Search among crystals that contain silicon for a set effective hole mass

The aim is to find, among 11 crystals that contain silicon, one with an effective hole mass of 0.52 mₑ to within 0.05 mₑ. Each candidate is calculated in turn with r2SCAN+D3(BJ) in VASP. For each candidate, the band gap is known from earlier calculations and is shown below.

\begin{tabular}{lr}
\hline
candidate & band gap (eV) \\
\hline
Si3GeS8 (I-42m) & 1.6 \\
AlSiPS (P3m1) & 1.2 \\
Si3SnC4 (Pmm2) & 1.2 \\
SiGeS4 (Pbcm) & 2.5 \\
Si3N4 (Fd-3m) & 4.1 \\
SiGe11 (P3m1) & 0.6 \\
SiBr4 (P2\_1/c) & 4.7 \\
K2Hg3Si2S8 (C2) & 1.8 \\
SiSnSe3S (P3m1) & 0.7 \\
SiTeS (Ima2) & 1.3 \\
SiP (Cmc2\_1) & 1.4 \\
\hline
\end{tabular}

The choice is guided by earlier results for crystals that contain silicon: where the band gap is larger, the effective hole mass is mostly larger as well.

Starting with SiTeS, we obtain 0.98 mₑ.

This is too high, so the next candidate has a smaller band gap: SiGe11, with 0.6 eV. It gives 0.08 mₑ.

A straight line through the last two results puts the target at a band gap of about 0.9 eV. Of the remaining candidates, SiSnSe3S comes nearest (0.7 eV), and it gives 0.52 mₑ.

This crystal falls within the tolerance and is therefore the match. The search took three runs.